This search examines 12 crystals of space group Pa-3 for a mean nearest-neighbour distance of 2.07 Å, with a tolerance of 0.03 Å. Each candidate is calculated individually with LDA, using GPAW. For all candidates, the mean atomic mass is available in advance, as shown below.

\begin{tabular}{lr}
\hline
candidate & mean atomic mass (u) \\
\hline
PdP2 & 56 \\
ReTe2 & 147 \\
SiO2 & 20 \\
FeTe2 & 104 \\
PtS2 & 86 \\
SiSb2 & 91 \\
TiS2 & 37 \\
CuSe2 & 74 \\
SiSe2 & 62 \\
CdSe2 & 90 \\
PtN2 & 74 \\
SnO2 & 50 \\
\hline
\end{tabular}

Among crystals of space group Pa-3, a higher mean atomic mass has in earlier results mostly gone with a larger mean nearest-neighbour distance, and the selection is guided accordingly.

The first calculation, for PtS2, gives 2.37 Å. The value is above the target. A lower mean atomic mass is therefore sought, and PdP2 (56 u) is calculated next, giving 2.24 Å. This is too high, so a crystal with a lower mean atomic mass is taken next. The choice is SnO2, with a mean atomic mass of 50 u, and it gives 2.06 Å. This crystal therefore meets the target of 2.07 Å, and the search concludes after three runs.